From a pool of 12 crystals that contain tantalum, one candidate at a time is calculated with PBE in GPAW 26.7.0, with the goal of finding a formation energy of −1.73 eV/atom to within 0.10 eV/atom.

The candidates are listed below together with their mean nearest-neighbour distance, as obtained in earlier calculations.

| candidate | mean nearest-neighbour distance (Å) |
|---|---|
| TaW5 (Cmmm) | 2.7553 |
| TaNb2VC2 (Cm) | 2.1235 |
| TaNbCN (P4/mmm) | 2.2203 |
| TaMo (CsCl type) | 2.7975 |
| TaNbBiAs (Imm2) | 2.6946 |
| ZrTaSiC (R3m) | 2.3558 |
| TaMo2Si6 (C222) | 2.5594 |
| YTaO4 (P-4m2) | 2.1054 |
| Ta2PtWSiGe3 (Pm) | 2.5453 |
| TaFePb2O6 (Fm-3m) | 2.1763 |
| Ta2Nb4AsP5 (Cm) | 2.5457 |
| Ta2ZnO6 (P4_2/mnm) | 2.0099 |

In the case of crystals that contain tantalum, earlier work shows that a larger mean nearest-neighbour distance is largely associated with a higher formation energy, and the search is steered accordingly.

The first candidate, TaMo, gives a formation energy of −0.18 eV/atom.

The result is above the target, so TaNbCN, with a smaller mean nearest-neighbour distance of 2.2203 Å, is calculated next and gives −0.79 eV/atom.

As this exceeds the target, a crystal with a smaller mean nearest-neighbour distance is chosen next: Ta2ZnO6, with 2.0099 Å, which gives −2.50 eV/atom.

A linear estimate from the last two results suggests that the target corresponds to a mean nearest-neighbour distance near 2.1046 Å. The nearest remaining candidate is YTaO4, with 2.1054 Å, which yields −3.03 eV/atom.

YTaO4 does not follow the expected trend, as its result lies further from the target. Evidently the mean nearest-neighbour distance is not decisive on its own, and further candidates are calculated. With the value too low, a larger mean nearest-neighbour distance is sought, and TaFePb2O6 (2.1763 Å) is selected. It returns −1.71 eV/atom.

Agreement with −1.73 eV/atom is achieved within the tolerance, identifying this crystal as the one sought.